### Finding a given mean nearest-neighbour distance among crystals of space group Pmma

The mean nearest-neighbour distance of 10 crystals of space group Pmma is calculated one by one with r2SCAN (VASP 6.6.1) until one reaches 2.16 Å within 0.02 Å. Mean atomic mass is available for every candidate:

| candidate | mean atomic mass (u) |
|---|---|
| AgMo | 101.9 |
| VWN2 | 65.7 |
| NbWCN | 75.7 |
| CoPd | 82.7 |
| AuTe2I | 144.8 |
| PdPt3SiGe | 132.1 |
| ZrWN2 | 75.8 |
| IrMoO5 | 52.6 |
| YZrNO2 | 45.2 |
| CoW | 121.4 |

The choice of candidates relies on earlier results for crystals of space group Pmma, in which a higher mean atomic mass has mostly come with a larger mean nearest-neighbour distance. First candidate: YZrNO2. Mean nearest-neighbour distance: 2.10 Å. This is too low, so the next candidate has a higher mean atomic mass: IrMoO5, with 52.6 u. It gives 1.90 Å. Away from the target with IrMoO5, contrary to what mean atomic mass suggested. Continuing the search. To bring the result up, CoPd is calculated next, with a higher mean atomic mass of 82.7 u. It gives 2.59 Å. A line through the last two points gives mean atomic mass near 63.9 u. VWN2, at 65.7 u, is nearest. Result 2.12 Å. Estimate by straight line: mean atomic mass ≈ 67.1 u. Next NbWCN (75.7 u): 2.16 Å. This crystal fits. No further candidates checked.